Sought: which of 9 crystals of space group P1 has a band gap of 0.782 eV, within 0.100 eV. The band gap is calculated with HSE03 in VASP 6.6.1, one candidate at a time. A separate PBE relaxation preceded these calculations. The mean atomic mass of each candidate is already known and is listed below.

| candidate | mean atomic mass (u) |
|---|---|
| TaNbAl2N4O2 | 42 |
| SiGe3N4O2 | 33 |
| GaInAsP | 73 |
| KLi2AuO2 | 47 |
| TaNb2VO10 | 41 |
| CdSiGeSnO7 | 40 |
| AlGaIn2As2P2 | 67 |
| Si3GeN4O2 | 24 |
| ZrHf2TiO8 | 52 |

Earlier results for crystals of space group P1 show that those with a higher mean atomic mass mostly have a smaller band gap. This was used to guide the choice.

A first calculation, for CdSiGeSnO7, gives 3.551 eV. The value lies above the target. A higher mean atomic mass is therefore sought, and AlGaIn2As2P2, at 67 u, gives 0.986 eV. A straight line through the last two results puts the target at a mean atomic mass of about 69 u. Of those left, GaInAsP comes nearest (73 u) and gives 0.786 eV. The target of 0.782 eV is met by this crystal. The search is complete after three runs.